**Picking out a crystal of wanted formation energy from crystals that contain iodine**

Target: a formation energy of −0.91 eV/atom, within 0.03 eV/atom, from a pool of 10 crystals that contain iodine. Each run covers one candidate, using rVV10 in the unnamed plane-wave code. Known values of the volume per atom, taken from earlier calculations, are given for all candidates in the table.

| candidate | volume per atom (Å³) |
|---|---|
| Ga2AsI (Cm) | 29.684 |
| Sn3I5Br (P3m1) | 40.379 |
| Ge3I5Br (P3m1) | 35.516 |
| Pb3I5Br (P3m1) | 41.743 |
| GePbI2Br2 (P2/m) | 36.008 |
| GeSn3I8 (R-3m) | 40.484 |
| H2C9S2I2N2 (P-1) | 15.732 |
| Al5GaAs3I3 (Cm) | 29.200 |
| PbBiAsI2 (P-6m2) | 45.243 |
| ZnH10C10I4N2 (P2_1/c) | 15.804 |

The choice is guided by earlier results for crystals that contain iodine: where the volume per atom is larger, the formation energy is mostly lower. A first run on ZnH10C10I4N2 yields −0.26 eV/atom. Above target, so we choose a larger volume per atom. Ge3I5Br (35.516 Å³) gives −0.74 eV/atom. The linear estimate from the last two results is a volume per atom of about 42.497 Å³. Pb3I5Br, with 41.743 Å³, is nearest among those left and gives −1.02 eV/atom. A straight line through the last two results puts the target at a volume per atom of about 39.297 Å³. Of the candidates left, Sn3I5Br comes nearest with 40.379 Å³, and it gives −0.91 eV/atom. With this result, the crystal that was looked for is found after four runs.